**Matching a target effective hole mass within a set of crystals of four elements**

The search covers 10 crystals of four elements. Target: an effective hole mass of 0.91 mₑ, within 0.03 mₑ. Each run is one r2SCAN+D3(BJ) calculation in the unnamed plane-wave code for one candidate. The table lists the band gap for each candidate. These values come from earlier calculations.

```
candidate	structure	band gap (eV)
Al2CuAgS4	I-42m	1.895
Zn2GeSnAs4	I-4	0.570
ZnAg2SiS4	Pmn2_1	1.912
Mo3TeSeS4	Cm	0.930
Ga4Te2SeS	Cm	1.038
Zn3AlInO6	R3m	1.896
NbReMoS6	Cm	0.569
Hf2AlPt2Sb	I-42d	1.172
Mg2AsPSe6	R3	1.960
In2Cu2SeS3	C2	0.335
```

Earlier results for crystals of four elements show that a larger band gap mostly goes with a larger effective hole mass. This guides the choice.

We calculate Hf2AlPt2Sb first. It gives 0.53 mₑ. Since the result is too low, we choose a crystal with a larger band gap. This is Al2CuAgS4, at 1.895 eV. Its result is 0.70 mₑ. The result is below the target. Next: a crystal with a larger band gap, namely Mg2AsPSe6 (1.960 eV). Result: 0.92 mₑ. So this is the crystal we were looking for.